Which pressure gives ScInN2 (P4/mmm) a lattice parameter a of 3.224 Å, within 0.001 Å? Runs with r2SCAN+rVV10 in VASP settle it. Runs can be done only at 0, 1.5, 3 and 4.5 GPa.

At 4.5 GPa, the first result is 3.210 Å. The value so far is too low. Since pressure usually shortens the lattice parameters, the next setting is 3 GPa, which gives 3.217 Å.

The linear estimate from the last two runs is about 1.5 GPa, so the next run is at 1.5 GPa, the closest available setting: 3.224 Å. That meets the target 3.224 Å within the tolerance. Search complete after three runs.